Consider AlCo (CsCl type). Calculations with PBE in GPAW 26.7.0 are used to find the pressure at which its Fermi velocity equals 3.44 ×10⁵ m/s, to within 0.02 ×10⁵ m/s. In this exercise the calculations can be carried out only at the settings 0, 5, 10, 15 and 20 GPa, so the answer must be chosen from among these values.

We begin at 0 GPa and obtain 3.04 ×10⁵ m/s. With the first setting taken from one end of the range, the value it gives is too low, and so the search can only continue in one direction. Moving on to 10 GPa, we obtain 3.24 ×10⁵ m/s. A straight line through the last two runs reaches the target at about 20.0 GPa. The nearest available setting is 20 GPa, and it gives 3.44 ×10⁵ m/s. This is within the tolerance of the target, so the search ends here.